At which pressure does the volume per atom of Ge2As2Te5 (P-3m1) come to 25.10 Å³, within 0.10 Å³? Calculations with LDA in CP2K give the answer. Results can be looked up for the settings 0, 1.5, 3 and 6 GPa, but not for any intermediate setting.

We start at 1.5 GPa, which gives 25.70 Å³. We know that pressure lowers the volume per atom. With the value too high, the next run uses 3 GPa and gives 25.06 Å³.

The result lies within the tolerance, and no further runs are needed. An interpolation between the runs suggests that exactly 25.10 Å³ corresponds to about 2.91 GPa.